At which volume per atom does the band gap of AlN (rock salt) come to 6.02 eV? The tolerance is 0.06 eV. Runs are done with PBE0 in the unnamed plane-wave code. Calculations can be done for 7.612, 8.421, 8.59, 8.604 and 8.927 Å³ and for no other settings.

First setting 8.59 Å³. The value comes out as 6.38 eV. The value lies above the target. A second run at 7.612 Å³ should show the direction. It gives 7.17 eV. By a straight line through the last two results, the target lies near 9.036 Å³. 8.927 Å³ is the closest setting available. It yields 5.99 eV. This is within the tolerance. The search ends here.

Here are the runs, in the order in which they were done.

| volume per atom (Å³) | band gap (eV) |
|---|---|
| 8.59 | 6.38 |
| 7.612 | 7.17 |
| 8.927 | 5.99 |